Among 12 crystals of space group I4_1/amd, one was sought with a formation energy of −2.6425 eV/atom, within 0.0900 eV/atom. The PBEsol calculations, run in GPAW, took one candidate at a time.

Previous calculations supplied the starting point, namely the volume per atom of each candidate, listed here.

| candidate | volume per atom (Å³) |
|---|---|
| SiO2 | 8.8 |
| Ta2CN | 10.8 |
| Bi2Se | 31.2 |
| ZrTiC2 | 11.4 |
| NbMoN2 | 10.2 |
| ScAlAs2 | 19.2 |
| IrO2 | 12.0 |
| NaAlS2 | 17.9 |
| Ge2C | 15.3 |
| TiNbN2 | 9.9 |
| LuAsO4 | 12.7 |
| ZnCdO2 | 11.4 |

For crystals of space group I4_1/amd, earlier results suggested that a larger volume per atom usually meant a higher formation energy, so the search followed that lead. First came NbMoN2, and its formation energy turned out to be −0.7278 eV/atom. The value was too high, pointing to a smaller volume per atom. The next candidate, SiO2 with 8.8 Å³, gave −2.6586 eV/atom. With that result, the search had found its crystal after two runs.